The runs below seek the pressure at which HgSe (zinc blende) has a density of 8.430 g/cm³, within 0.050 g/cm³. All of them were carried out with MACE-MPA-0+D3(BJ) in MACE. Because runs are possible only at 0, 2, 4, 6 and 8 GPa, any setting outside this list lies beyond what the data set can address.

Starting at 0 GPa, the value obtained is 7.806 g/cm³.

The value so far was too low, and since pressure raises the density, the search moved to 4 GPa, which gave 8.407 g/cm³.

As this lies within the tolerance of the target, the search ended at this point.